**Search over share of Zn replaced by Mg for a wanted band gap of Zn6Al3GaO12 (Cm)**

Here the share of Zn replaced by Mg is varied until the calculated band gap of Zn6Al3GaO12 (Cm) lies within 0.09 eV of 1.67 eV. All runs use PBE in VASP 6.6.1. Calculations are limited to a fixed set of settings, namely 0, 16.7, 50, 83.3 and 100 %.

A first calculation at 0 % yields 1.46 eV. With the starting setting at the edge of what is available and its result below the target, the search can only proceed in one direction. It moves to 50 %, where the calculation returns 2.40 eV.

From the last two points, a linear estimate places the target at roughly 11 %. The run at 16.7 %, the closest setting on offer, returns 1.73 eV. The value is close enough to the target, and the workflow ends the search at this point.